Which strain along [1-100] under uniaxial stress gives SnSe2 (CdI2 type) a maximum zone-centre phonon frequency without LO shift of 240 cm⁻¹, within 1 cm⁻¹? Runs with PBE+D3(BJ) in VASP 6.6.1 settle it. The search is limited to -3, -1.5, 0, +1.5 and +3 %, as runs at other settings are not possible.

First run: +1.5 %, result 237 cm⁻¹. That is too low, and one run does not show which way to go. A second run at 0 % gives 240 cm⁻¹. Close enough to the target. Search finished after two runs.